The question is which of 8 crystals of 5 elements reaches a band gap of 4.069 eV, within 0.200 eV. I compute the candidates one by one with HSEsol in VASP. All structures come from an earlier relaxation with PBEsol. Below, the candidates are listed with their known mean atomic mass.

```
candidate	structure	mean atomic mass (u)
Sc2GeSnSb2S8	C222	56
TiSiGe2N4O2	P1	31
YAl2Ga2InN6	Cm	40
Cd3Hg3TeSe2S3	P31m	110
YSc3Ga3In2Sb9	P31m	98
TiSn3Te2Se2S4	Cm	79
Ba2Sc4ZrHfO12	Pm	46
Sc2AlGa3P3N3	Cm	38
```

Among crystals of 5 elements, those with a higher mean atomic mass have mostly shown a smaller band gap in earlier results. I relied on this when selecting candidates.

Cd3Hg3TeSe2S3 comes first, and its band gap is 0.489 eV.

The last result falls short, so I turn to Sc2GeSnSb2S8, whose mean atomic mass of 56 u is lower. This gives 0.424 eV.

Contrary to the rule of thumb, Sc2GeSnSb2S8 took the value further from the target. The mean atomic mass clearly does not decide everything, and I go on. To bring the value up, I pick TiSiGe2N4O2, with a lower mean atomic mass (31 u), and get 4.174 eV.

With this result, the search is complete. This is the crystal I was after.